For KF (rock salt), the aim is a band gap of 6.61 eV, within 0.01 eV. The thickness of a film with (001) faces is varied, and each setting is calculated with HSE06 in VASP. The atomic positions and cell shapes had been optimised with PBEsol in advance. No settings other than 5.3, 10.6, 16 and 21.3 Å can be run.

The first setting tried is 21.3 Å. It gives 6.74 eV. The first run used an extreme setting, and its value was too high. Only settings on one side therefore remain. The next run uses 10.6 Å. It gives 6.72 eV. The last step went the right way but not far enough. The next run is at 5.3 Å, further on. It gives 6.62 eV. The result lies within the tolerance. The setting 5.3 Å gives 6.62 eV, which meets the target of 6.61 eV. In all, three runs were needed.

The table below lists all runs described above. They appear in the order in which they were made.

```
thickness (Å)	band gap (eV)
21.3	6.74
10.6	6.72
5.3	6.62
```